Screening crystals that contain oxygen for a target band gap

This brief records a search among 8 crystals that contain oxygen for a band gap of 3.0 eV (tolerance 0.1 eV). Each candidate is calculated in turn with GPAW 26.7.0 at the PBE level. Prior to these calculations, all structures were relaxed using LDA.

The mean atomic mass of each candidate is already known and is listed below.

```
candidate,mean atomic mass (u)
ScInO3 (P6_3/mmc),42
Rb2TaNbO6 (P4/mmm),54
Sr2ZnWO6 (P2_1/c),52
Hf2GeSnO8 (Immm),56
HfMoCO (P3m1),76
KLaO2 (R-3m),53
MgZnO2 (Fd-3m),30
RbKPb2O3 (R-3m),84
```

In earlier results for crystals that contain oxygen, the mean atomic mass and the band gap mostly move in opposite directions, so that a higher mean atomic mass tends to accompany a smaller band gap. This informs the choice of candidate.

The first result, for ScInO3, is 2.6 eV.

The result is too low, so a crystal with a lower mean atomic mass is taken next: MgZnO2, with a mean atomic mass of 30 u. It gives 3.0 eV.

Since the value is sufficiently close to the target of 3.0 eV, this is the crystal that was being looked for. The search required two runs.